This experiment searches 14 crystals of space group C2/c for a transverse speed of sound of 5.94 km/s, with a tolerance of 0.10 km/s. The transverse speed of sound of each candidate is obtained separately with PET-OMat-S in UPET 0.3.1.

For each candidate the mean atomic mass is known in advance. The table gives these values.

| candidate | mean atomic mass (u) |
|---|---|
| Sc2AlN3 | 26 |
| Sr2MnO3 | 46 |
| Co4B3 | 38 |
| Pt4B3 | 116 |
| CdNiSi2O6 | 32 |
| Pd3Ir | 128 |
| TaNb3N4 | 64 |
| PtP2 | 86 |
| Sc3AlInN5 | 35 |
| LiAgPtH2 | 62 |
| Ta2NbC3 | 82 |
| Na3BSe3 | 45 |
| HfNb3N4 | 64 |
| AgAuPt | 167 |

Within crystals of space group C2/c, the mean atomic mass and the transverse speed of sound have so far tended to move in opposite directions, those with a higher mean atomic mass mostly having a lower transverse speed of sound. This informs the selection.

First to be calculated is Na3BSe3, with 1.86 km/s. Too low. Moving to a lower mean atomic mass, the search takes Sc2AlN3, whose mean atomic mass is 26 u, and obtains 5.99 km/s. This is the crystal that was sought, and the search ends.